Picking a crystal by its ionisation energy from films with (11-20) faces

One of 10 films with (11-20) faces is wanted whose ionisation energy is 5.42 eV within 0.08 eV. The ionisation energy comes from PBE runs in GPAW 26.7.0, one crystal per run. Before the property calculations, each structure was relaxed with PBEsol.

Earlier calculations give the following band gaps for the candidates.

| candidate | crystal structure | film | band gap (eV) |
|---|---|---|---|
| HgSnN2(11-20) | R3m | 7.1 Å | 0.35 |
| Mg4TeSeS2(11-20) | P3m1 | 6.3 Å | 2.60 |
| MgZnSe2(11-20) | P3m1 | 4.1 Å | 2.93 |
| BN(11-20) | wurtzite | 5.1 Å | 3.93 |
| HfSiC2(11-20) | R3m | 6.6 Å | 0.80 |
| Al2PN(11-20) | R3m | 3.4 Å | 2.68 |
| Pb2SeS(11-20) | P3m1 | 7.6 Å | 1.62 |
| LiTaO3(11-20) | R3c | 10.3 Å | 3.48 |
| Hg2SeS(11-20) | P3m1 | 8.5 Å | 0.95 |
| MgZn2Te3(11-20) | P3m1 | 8.7 Å | 2.09 |

Guide for the choice: in earlier results for films with (11-20) faces, the ionisation energy was mostly higher where the band gap was larger. The calculation for HfSiC2(11-20), the first candidate, yields 3.79 eV. The result is below the target. We move to a larger band gap and take MgZnSe2(11-20) (2.93 eV), which gives 6.21 eV. The linear estimate is a band gap of about 2.23 eV. Of the remaining candidates, MgZn2Te3(11-20) comes closest with 2.09 eV, and it gives 5.39 eV. This crystal is the one sought, and the search ends here.